# Finding the strain along [11-20] under uniaxial stress that gives WMoTeSe3 (P3m1) a set minimum direct gap

The strain along [11-20] under uniaxial stress is sought at which the minimum direct gap of WMoTeSe3 (P3m1) comes to 0.93 eV (tolerance 0.01 eV). Method: LDA in Quantum ESPRESSO. Structures: relaxed with rev-vdW-DF2 before these calculations. The search is restricted to the settings -2.25, -1.5, -0.75 and 0 %.

At 0 %: 0.89 eV. With the extreme setting the value is too low, which leaves settings on one side only. -1.5 % comes next and gives 0.96 eV. The last two runs, joined by a straight line, point to about -0.86 %. At -0.75 %, the closest available, the result is 0.93 eV. The target of 0.93 eV is met within the tolerance, and the search stops here.

Each run described so far appears below, first to last.

<table>
<tr><th>strain (%)</th><th>minimum direct gap (eV)</th></tr>
<tr><td>0</td><td>0.89</td></tr>
<tr><td>-1.5</td><td>0.96</td></tr>
<tr><td>-0.75</td><td>0.93</td></tr>
</table>